Using PBE0 in the unnamed code, calculate the minimum direct gap of 13 crystals that contain antimony one by one until one comes to 6.2 eV within 0.2 eV. These calculations use geometries relaxed earlier with PBEsol.

Before starting, the mean atomic mass of each crystal is available, as follows.

| candidate | structure | mean atomic mass (u) |
|---|---|---|
| AlGa4Sb5 | R3m | 91 |
| AlIn4Sb2P3 | R3m | 82 |
| Sb2O3 | P-3m1 | 58 |
| Li4CuAuSb2 | R3m | 66 |
| AlGaIn4Sb6 | P3m1 | 107 |
| Al3SbAs2 | P3m1 | 59 |
| Cs2BiSbTe4 | C2/m | 138 |
| Al5GaSb6 | Pmm2 | 78 |
| Tl2BiSbTe4 | C2/m | 156 |
| In2SbAs | R3m | 107 |
| ScSbO4 | I-4 | 38 |
| Li2NbSbO6 | R-3 | 32 |
| Al6Sb3As2P | P3m1 | 59 |

Past results for crystals that contain antimony: where the mean atomic mass is higher, the minimum direct gap is mostly smaller. Choosing candidates on that basis.

First candidate: Tl2BiSbTe4, minimum direct gap 0.9 eV.

Since the last result is too low, tried ScSbO4 (a lower mean atomic mass, 38 u) and got 6.1 eV.

This is the crystal sought (target 6.2 eV). Search stopped after two runs.